The aim is to find the pressure that brings the lattice parameter a of Sr2ZrHfO6 (P4/mmm) to 4.055 Å within 0.003 Å. We calculate this with PBEsol in VASP 6.6.1. We compute this quantity only at 0, 2, 4, 6 and 8 GPa.

A first calculation at 0 GPa gives 4.114 Å. So far the value is too high. The known trend that pressure usually shortens the lattice parameters points toward 2 GPa, and the run there produces 4.099 Å. The straight line through the two most recent points crosses the target at roughly 7.9 GPa. Running at 8 GPa, as close as the settings allow, gives 4.056 Å. The result meets the tolerance, and no further runs are needed.

The following table collects every run in the order we carried it out.

| pressure (GPa) | a (Å) |
|---|---|
| 0 | 4.114 |
| 2 | 4.099 |
| 8 | 4.056 |